This section finds the pressure that gives Si (P6_3/mmc) a density of 2.30 g/cm³, within 0.01 g/cm³. All runs used revPBE as implemented in GPAW 26.7.0. Only 0, 2, 4 and 8 GPa are available as settings for the runs.

A first calculation at 0 GPa yields 2.25 g/cm³. It is known that pressure raises the density. The result so far was too low, so the next setting was 2 GPa. This gave 2.30 g/cm³. This lies within the tolerance, which ends the search after two runs.